# Candidates among crystals that contain calcium for a required elastic constant C33

The question is which of 10 crystals that contain calcium has an elastic constant C33 of 97.68 GPa, within 9.00 GPa. Candidates were calculated one after another with PBE using VASP.

The following table gives the formation energy of the candidates, taken from earlier calculations.

| candidate | formation energy (eV/atom) |
|---|---|
| K2Ca2SbAs (P4mm) | -0.8214 |
| CaTiTeO2 (P4/mmm) | -1.9340 |
| CaZrS3 (R32) | -1.7125 |
| SrCa2F6 (I4/mmm) | -3.9216 |
| BaCaHf2O6 (P4/mmm) | -3.3172 |
| Ca2ZrTiO6 (P4mm) | -3.1692 |
| CaPbTe2 (P4/mmm) | -1.0268 |
| CaMg2Bi2 (P-3m1) | -0.5369 |
| CaTiTeO2 (P3m1) | -2.2688 |
| Ca2NbAlO6 (P4/mmm) | -2.9439 |

The selection was guided by earlier results for crystals that contain calcium, in which a higher formation energy is mostly accompanied by a lower elastic constant C33. The calculation for Ca2NbAlO6, taken first, gave 285.31 GPa. Too high a result led to the choice of a crystal with a higher formation energy, namely K2Ca2SbAs (-0.8214 eV/atom), which yielded 32.61 GPa. According to a linear estimate, a formation energy of about -1.3679 eV/atom is required. The nearest candidate left is CaPbTe2, at -1.0268 eV/atom, which gave 94.66 GPa. This crystal was therefore identified as the one sought, after three runs.